Mean nearest-neighbour distance of Si3SnO8 (Pmm2) as a function of strain along [001] under uniaxial stress

Target for Si3SnO8 (Pmm2): mean nearest-neighbour distance of 1.803 Å, tolerance 0.001 Å. The setting varied is strain along [001] under uniaxial stress. Calculations use PET-MAD-S 1.6 in UPET. We can compute at -2, -1, 0, +1 and +2 %, and at no setting in between.

The starting run, at 0 %, yields 1.795 Å.

Current result: too low. Because stretching a crystal usually moves its atoms apart, +1 % is the setting to try next. The run gives 1.803 Å.

This is within tolerance of the target, so the search ends.